Search over 10 films that contain cadmium. Target ionisation energy: 5.290 eV within 0.030 eV. Each candidate is a separate PBEsol calculation in the unnamed code.

The following table gives the mean nearest-neighbour distance of each candidate. All values come from earlier calculations.

```json
[
  {"candidate": "Cd4HgTe5(100)", "crystal structure": "I-4", "film": "5.1 Å", "mean nearest-neighbour distance (Å)": 2.704},
  {"candidate": "ZnCd2S3(100)", "crystal structure": "C2", "film": "12.0 Å", "mean nearest-neighbour distance (Å)": 2.369},
  {"candidate": "CsCd4P3(11-20)", "crystal structure": "R-3m", "film": "4.3 Å", "mean nearest-neighbour distance (Å)": 2.620},
  {"candidate": "CdF2(110)", "crystal structure": "fluorite", "film": "9.5 Å", "mean nearest-neighbour distance (Å)": 2.287},
  {"candidate": "Cd4Se3S(010)", "crystal structure": "Cm", "film": "8.5 Å", "mean nearest-neighbour distance (Å)": 2.536},
  {"candidate": "Zn4CdTeSe4(100)", "crystal structure": "Imm2", "film": "8.2 Å", "mean nearest-neighbour distance (Å)": 2.439},
  {"candidate": "CdHgTeSe(11-20)", "crystal structure": "R3m", "film": "4.5 Å", "mean nearest-neighbour distance (Å)": 2.620},
  {"candidate": "CdGeN2(010)", "crystal structure": "Pna2_1", "film": "6.9 Å", "mean nearest-neighbour distance (Å)": 1.904},
  {"candidate": "CdSiP2(110)", "crystal structure": "I-42d", "film": "18.0 Å", "mean nearest-neighbour distance (Å)": 2.307},
  {"candidate": "ZnCd2HgO4(11-20)", "crystal structure": "P3m1", "film": "6.9 Å", "mean nearest-neighbour distance (Å)": 2.022}
]
```

Known trend for films that contain cadmium: as mean nearest-neighbour distance rises, ionisation energy mostly falls. The choice of candidates follows this.

1. Starting candidate: ZnCd2HgO4(11-20), with 5.799 eV.
2. Too high. So the next pick has a larger mean nearest-neighbour distance. CdF2(110), with 2.287 Å, gives 7.327 eV.
3. The rule of thumb fails for CdF2(110). Other factors besides the mean nearest-neighbour distance matter. The search continues. Since the value lies above the target, Cd4HgTe5(100) is chosen for its larger mean nearest-neighbour distance of 2.704 Å. It yields 5.308 eV.

This crystal fits. The search is complete after three runs.